# The volume per atom of crystals of space group P3m1: locating a crystal with a wanted value

The task is to find which of 11 crystals of space group P3m1 has a volume per atom of 11.00 Å³, within 0.50 Å³. For this, the volume per atom of one candidate after another is calculated with r2SCAN, using VASP 6.6.1. The following table lists the mean atomic mass of each candidate, which is already known.

| candidate | mean atomic mass (u) |
|---|---|
| Ni3Pt2Si3Ge2 | 79.6 |
| Mg5HgS6 | 42.9 |
| ZnHgS2 | 82.5 |
| TiSi2C3 | 23.3 |
| La2LuY3O9 | 57.6 |
| InAu2Pd | 153.8 |
| Si5Ge | 35.5 |
| Ti2WSiC4 | 44.5 |
| Al7InN8 | 26.0 |
| Al3Cu4Ag3 | 65.9 |
| Cd8Te3Se4S | 101.9 |

From earlier results it is known that, for crystals of space group P3m1, the volume per atom is mostly larger when the mean atomic mass is higher. This rule, which is limited to crystals of space group P3m1, is followed here. A value of 14.41 Å³ is obtained for Al3Cu4Ag3, the first candidate. A lower mean atomic mass should bring the value down, so Ti2WSiC4 is chosen, with 44.5 u. Its result is 12.36 Å³. A straight line through the last two results puts the target at a mean atomic mass of about 30.3 u. Of the remaining candidates, Al7InN8 comes nearest, with 26.0 u, and gives 10.97 Å³. The target, 11.00 Å³, is met within the tolerance, so the search ends with this crystal after three runs.